### Finding a crystal with a given band gap among crystals that contain aluminium

Aim: among 9 crystals that contain aluminium, find one with a band gap of 1.2 eV, within 0.1 eV. Candidates are calculated one by one with PBEsol in ABINIT. All structures had been relaxed with PBE prior to the calculations. The table gives the known mean atomic mass of each candidate.

| candidate | mean atomic mass (u) |
|---|---|
| AlGa2As3 (P3m1) | 65.2 |
| AlInO3 (R3c) | 38.0 |
| ScAl2GaO6 (R3) | 26.5 |
| Al4Sb3P (P-43m) | 63.0 |
| Sc5Al3N8 (Pm) | 26.1 |
| YAlO3 (cubic perovskite) | 32.8 |
| AlSb (Pmmn) | 74.4 |
| InAlN2 (P4/mmm) | 42.5 |
| Al2O3 (R-3c) | 20.4 |

Earlier results for crystals that contain aluminium show that a higher mean atomic mass mostly goes with a smaller band gap. This guides the choice of the next candidate. First candidate: Al4Sb3P, with a band gap of 0.7 eV. Since the value is below the target, InAlN2 follows, with its lower mean atomic mass of 42.5 u. It gives 1.1 eV. The target was 1.2 eV, and this crystal meets it. Search stopped after two runs.